The question is this. At which biaxial strain in the (001) plane does the minimum direct gap of YSc2InN4 (P2/m) reach 0.668 eV, within 0.008 eV? Calculations with PBEsol in CP2K will answer it. Only the settings 0, +1.2, +2.4 and +3.6 % can be computed. Values between them are not available.

We begin at 0 %. The result is 0.694 eV. The value from the first run is too high. That run used the outermost setting, so nothing lies further in that direction. We therefore turn to +1.2 %, and obtain 0.691 eV.

The step was in the right direction but too small. The next setting is +3.6 %. There the value is 0.609 eV. A straight line through the last two runs reaches the target at about +1.9 %. The nearest available setting is +2.4 %. It gives 0.653 eV. The settings +1.2 % and +2.4 % are neighbours, and the target of 0.668 eV lies between their results. Neither result is within the tolerance. The closest is +2.4 %, with 0.653 eV. A straight line between the two results reaches the target at about +1.9 %.